Which strain along [010] under uniaxial stress gives Ti6CN5 (P2/m) a uniaxial stress of -3.9 GPa, within 0.9 GPa? Runs with GFN1-xTB in tblite settle it. Runs can be done only at -3, -1.5, +1.5 and +3 %.

The first run, at +1.5 %, gives 4.0 GPa.

The value so far is too high. Since more stretching needs more tensile stress, the next setting is -3 %, which gives -9.4 GPa.

The linear estimate from the last two runs is about -1.2 %, so the next run is at -1.5 %, the closest available setting: -4.5 GPa.

The result is close enough to -3.9 GPa, and the search ends here.

The table lists all runs described above in the order in which they were made.

```
strain (%)  uniaxial stress (GPa)
1.5                           4.0
-3                           -9.4
-1.5                         -4.5
```